# Searching among crystals that contain germanium for a chosen density

A density of 11.427 g/cm³, within 0.300 g/cm³, is the target. The 14 candidates are crystals that contain germanium, and each is calculated individually with PBE in CP2K 2026.2.

The table below gives the known mean atomic mass for every candidate.

| candidate | structure | mean atomic mass (u) |
|---|---|---|
| TaGe | I4_1md | 127 |
| GeSn | R-3m | 96 |
| Si5Ge3 | P1 | 45 |
| ZrTiGe2 | P-6m2 | 71 |
| Si5GeSn2 | Pm | 56 |
| Li2GeO3 | Cmc2_1 | 22 |
| Ti2TaNi2PdGe3 | Amm2 | 80 |
| Fe4Si3Ge | R3 | 48 |
| TiGeSnC | Pmm2 | 63 |
| GeO2 | C222_1 | 35 |
| NiPtSiGe | Pmn2_1 | 89 |
| Al2SiGeO7 | Cm | 24 |
| Ti2SiGe3 | C2 | 57 |
| V2GeSnH2 | Pmm2 | 49 |

For crystals that contain germanium, earlier results link mean atomic mass and density. Those with a higher mean atomic mass mostly have a higher density. This relation guides the choice.

The first candidate, ZrTiGe2, gives 6.148 g/cm³.

A result that is too low calls for a higher mean atomic mass. The candidate TaGe has 127 u. It yields 11.573 g/cm³.

With this result, the target of 11.427 g/cm³ is met within the tolerance. The crystal sought has thus been found.